This entry searches 10 crystals that contain arsenic for one with a density of states near the Fermi level of 0.570 states/eV per atom, within 0.030 states/eV per atom. Each candidate is calculated in turn with PBEsol in Quantum ESPRESSO.

For each candidate, the mean nearest-neighbour distance is known from earlier calculations:

```
candidate          mean nearest-neighbour distance (Å)
Cu3AsSe4 (I-42m)                                2.3722
Ga4InAs2N3 (R3m)                                2.0619
Ga3AsPN (P3m1)                                  2.1791
Ga3As2N (P3m1)                                  2.2020
BaFe2AsP (I4mm)                                 2.4281
ScV3As5 (P-62m)                                 2.3787
BaCr2As2 (I4/mmm)                               2.6171
ScB4As5 (R3m)                                   2.1260
Ta2Nb3As5 (R-3m)                                2.5987
Al3Ga2AsN4 (Imm2)                               1.9806
```

The choice here is guided by earlier results for crystals that contain arsenic, where a larger mean nearest-neighbour distance has mostly come with a higher density of states near the Fermi level. Starting with ScB4As5, the calculation gives 0.398 states/eV per atom. That is too low, so the next candidate has a larger mean nearest-neighbour distance: Ga3As2N, with 2.2020 Å. It gives 0.097 states/eV per atom. Against the rule of thumb, Ga3As2N ends up further from the target. Clearly the mean nearest-neighbour distance is not the only thing that matters here, so the search continues. To bring the value up, a crystal with a larger mean nearest-neighbour distance is needed. BaCr2As2, with a mean nearest-neighbour distance of 2.6171 Å, gives 0.780 states/eV per atom. The last two results, joined by a straight line, suggest a mean nearest-neighbour distance of about 2.4895 Å. Next is therefore BaFe2AsP, at 2.4281 Å, the nearest remaining candidate, giving 0.569 states/eV per atom. That is close enough to 0.570 states/eV per atom, which makes this the crystal the search was after.